**Searching crystals of space group P6_3mc for a given elastic constant C12**

We're looking among 9 crystals of space group P6_3mc for one with an elastic constant C12 of 47 GPa, to within 2 GPa. We work through them one by one, using PET-OMAD-S in UPET 0.3.1. Here is the volume per atom of each candidate, from earlier calculations:

| candidate | volume per atom (Å³) |
|---|---|
| HgS | 25.3 |
| CdHgS2 | 25.0 |
| MgZnSe2 | 24.2 |
| NaSnAs | 26.8 |
| HgZnTe2 | 31.2 |
| ScCdGe | 19.1 |
| ZnS | 19.2 |
| VSiC2 | 10.9 |
| MgS | 22.5 |

In crystals of space group P6_3mc, the trend from earlier results is that the elastic constant C12 is mostly lower where the volume per atom is larger. We'll let that guide the choice.

Our first calculation is for ScCdGe, and it gives 96 GPa.

Since the result is above the target, we pick NaSnAs with its larger volume per atom of 26.8 Å³. That gives 17 GPa.

The linear estimate from the last two results says volume per atom should be about 23.9 Å³. We take MgZnSe2, with 24.2 Å³, the closest left, and get 43 GPa.

Too low. Next is MgS, whose volume per atom is smaller at 22.5 Å³, and it gives 48 GPa.

This one meets the target of 47 GPa within the tolerance, which makes it the crystal we were after.